This entry records a search over number of layers for WMoO4 (Cm). The target is a minimum direct gap of 1.414 eV, within 0.020 eV, and each run is a PBE+D3(BJ) calculation in VASP 6.6.1. The available runs cover 1, 2, 3 and 5 layers and nothing in between.

My first calculation is at 3 layers. It gives 1.471 eV.

Since the result is too high and one point gives no direction, I add a run at 1 layer. It gives 1.751 eV.

The value moved the wrong way, so the next run is at 5 layers, on the opposite side: 1.415 eV.

This result meets the target within the tolerance, and three runs were enough.